**Crystals of two elements: selecting by longitudinal speed of sound**

Which of these 11 crystals of two elements has a longitudinal speed of sound of 5.16 km/s, within 0.20 km/s? Each candidate is calculated in turn, with WC in Quantum ESPRESSO. Earlier calculations give the volume per atom of each candidate:

| candidate | structure | volume per atom (Å³) |
|---|---|---|
| SiO2 | P3_121 | 12.876 |
| HgSe | zinc blende | 29.050 |
| TiZn3 | Cu3Au type | 14.288 |
| IrSi2 | fluorite | 15.353 |
| ScS | rock salt | 17.125 |
| Au2O | Pn-3m | 17.219 |
| HgS | zinc blende | 25.606 |
| Al2Co | antifluorite | 14.684 |
| ScN | rock salt | 11.177 |
| HgTe | zinc blende | 34.935 |
| TiPt3 | Cu3Au type | 14.899 |

Earlier results for crystals of two elements show a trend. Those with a larger volume per atom mostly have a lower longitudinal speed of sound. This guides the choice.

For ScN, the first candidate, the calculation gives 9.98 km/s. Since the result is too high, the next candidate has a larger volume per atom. This is HgS, with 25.606 Å³. Its result: 3.25 km/s. The result is below the target. So the next pick is Au2O, with a smaller volume per atom of 17.219 Å³. It gives 3.05 km/s. The result for Au2O moved away from the target. This goes against the rule of thumb. So the volume per atom is not all that counts. The search goes on. Since the result is too low, the next candidate has a smaller volume per atom. This is SiO2, with 12.876 Å³. Its result: 5.60 km/s. By a linear estimate the target lies at a volume per atom near 13.625 Å³. Among those left, TiZn3 is closest (14.288 Å³). Its result: 5.10 km/s. This crystal matches the target 5.16 km/s. The search stops after five runs.